### Finding the pressure at which Si2GeN4 (R3m) reaches a target density

Calculations with TPSS in VASP are used to find the pressure that brings the density of Si2GeN4 (R3m) to 5.197 g/cm³, within 0.010 g/cm³. Calculations can be done at 0, 4, 8 and 16 GPa and at no other setting.

Starting at 0 GPa, the result is 4.945 g/cm³. It is known that pressure raises the density. With the current value too low, the search continues at 4 GPa, which yields 5.013 g/cm³. The last two runs, joined by a straight line, point to about 14.8 GPa. At 16 GPa, the nearest setting available, the result is 5.202 g/cm³. The result lies close enough to 5.197 g/cm³, so the search stops after three runs.